At which share of Ga replaced by Al does the lattice parameter c of Ga8As7P (Cm) come to 14.002 Å, within 0.002 Å? Calculations with PBE, performed in VASP, are used to answer this. Only the following settings can be evaluated: 0, 25, 62.5, 75 and 100 %.

A first calculation at 100 % yields 13.969 Å. The first run used the setting at one end of the available range, and its result was too low. Only settings on one side therefore remain, and the next run uses 62.5 %. It gives 13.981 Å.

The change was in the correct direction but insufficient, so the search continues further to 25 %, where the value is 13.993 Å. The previous step moved toward the target without reaching it. A run further on, at 0 %, yields 14.001 Å. This satisfies the tolerance, and the search is concluded.